At which biaxial strain in the (100) plane does the band gap of HfSiO4 (Cmmm) reach 3.657 eV, within 0.010 eV? This is answered here by calculations with HSE06@PBE in GPAW 26.7.0. All structures were first relaxed with PBE. Only then were the listed properties calculated, with a different method. The data set covers the settings -2.4, -1.2, 0, +1.2 and +2.4 % and no others.

Run one is made at 0 %. It gives 3.707 eV. This is too high, and with only one run it is not yet clear which way to go. A second run is therefore made at -2.4 %, giving 3.591 eV.

The last two results, joined by a straight line, reach the target at about -1.0 %. Taking the nearest available setting, -1.2 %, gives 3.654 eV. Since this lies within the tolerance, the search is finished.